To see where the volume per atom of Si7Sn (Amm2) comes to 22.08 Å³ within 0.05 Å³, I varied the biaxial strain in the (001) plane and calculated each case with PBEsol in VASP 6.6.1. Any run I do has to be at one of -2, -1, 0, +1 and +2 %, as no other settings are possible.

I started at +1 % and got 21.87 Å³.

The value so far was too low. Since stretching a crystal usually gives it more volume, I knew which side to go to, and the next run at +2 % gave 22.11 Å³. That falls within the tolerance, so I did not need further runs. It took two runs in all.